We search among 10 films that contain nitrogen for a crystal with a band gap of 1.66 eV, within 0.10 eV. We calculate the band gap for one candidate at a time with PBEsol in VASP. Earlier calculations give the following values of mean nearest-neighbour distance for the candidates.

| candidate | crystal structure | film | mean nearest-neighbour distance (Å) |
|---|---|---|---|
| ScInN2(10-10) | R-3m | 4.7 Å | 2.0973 |
| AlGaPN(11-20) | – | 8 Å, N at the surface | 2.0323 |
| YAl2N3(110) | Cmc2_1 | 15.0 Å | 1.9285 |
| Sc3Al2N5(010) | Immm | 6.6 Å | 2.1014 |
| Nb3CN2(001) | Immm | 14.1 Å | 2.1440 |
| GaN(10-10) | – | 8 Å, Ga at the surface | 1.8722 |
| CaMgC2N4(010) | C2/m | 8.6 Å | 1.4868 |
| TiMoN(11-20) | P3m1 | 7.5 Å | 2.0097 |
| Li4PC2N3(110) | Amm2 | 8.0 Å | 1.5901 |
| AlIn2Sb2N(11-20) | P3m1 | 8.3 Å | 2.3451 |

The choice of candidates follows a trend seen in earlier results for films that contain nitrogen. In these, a larger mean nearest-neighbour distance usually comes with a smaller band gap.

ScInN2(10-10) comes first, with a calculated band gap of 0.00 eV. A smaller mean nearest-neighbour distance should raise the result, so we calculate GaN(10-10), with 1.8722 Å, and find 1.64 eV. This makes it the crystal sought, and the search stops here.